## Screening crystals with the bcc structure by elastic constant C12

The goal here is to find, among 8 crystals with the bcc structure, a crystal with an elastic constant C12 of 99.06 GPa, within 5.00 GPa. Each candidate is calculated separately with PBEsol in SIESTA.

From earlier calculations, the candidates have the following values of mean nearest-neighbour distance.

| candidate | mean nearest-neighbour distance (Å) |
|---|---|
| Mg | 3.0716 |
| Cr | 2.4393 |
| Au | 2.8200 |
| Nb | 2.8403 |
| Ta | 2.8408 |
| Zr | 3.0539 |
| Sn | 3.2801 |
| Mn | 2.3838 |

The choice of candidate is guided by earlier results for crystals with the bcc structure, in which a larger mean nearest-neighbour distance mostly came with a lower elastic constant C12.

The search starts with Nb, which gives 146.76 GPa. That is too high. Moving to a larger mean nearest-neighbour distance, we take Mg, whose mean nearest-neighbour distance is 3.0716 Å. Its result is 37.86 GPa. Drawing a straight line through the previous two points, the target should be near a mean nearest-neighbour distance of 2.9416 Å. The nearest remaining candidate is Ta, at 2.8408 Å, which gives 173.18 GPa. The linear estimate from the last two results is a mean nearest-neighbour distance of about 2.9672 Å. The closest remaining candidate is Zr, with 3.0539 Å, and it yields 96.46 GPa. That is close enough to 99.06 GPa, and the search among the crystals is complete.